We look for a crystal among 8 crystals with the rock-salt structure whose elastic constant C11 is 317.38 GPa, to within 9.00 GPa. Candidates are calculated one by one with MACE-MPA-0 in MACE.

The table below lists the volume per atom of each candidate, taken from earlier calculations.

```
candidate	volume per atom (Å³)
LuS	19.72
NdSe	26.71
CdS	20.87
CrN	8.65
ZnTe	23.90
TiO	9.66
GeC	11.04
CdSe	23.67
```

In earlier results for crystals with the rock-salt structure, the elastic constant C11 was mostly lower when the volume per atom was larger. The next candidate is chosen with this in mind. The search begins with GeC, and the result is 259.94 GPa. The value lies below the target. The next candidate, CrN, has a smaller volume per atom of 8.65 Å³ and yields 320.00 GPa. The target of 317.38 GPa is met by CrN, at 320.00 GPa, after two runs.